Our target is a band gap of 0.63 eV for BAs (P3m1), within 0.01 eV. We vary the number of layers and calculate each setting with LDA in GPAW. A relaxation with rev-vdW-DF2 provides the crystal structures for these calculations. At present the workflow accepts just the settings 1, 2, 3 and 4 layers.

We start at 4 layers and get 0.55 eV. Because the first run starts at the end of the available range and falls short of the target, the search continues only on the remaining side. Setting 2 layers follows and yields 0.63 eV. This lies within the tolerance, and the search closes after two runs.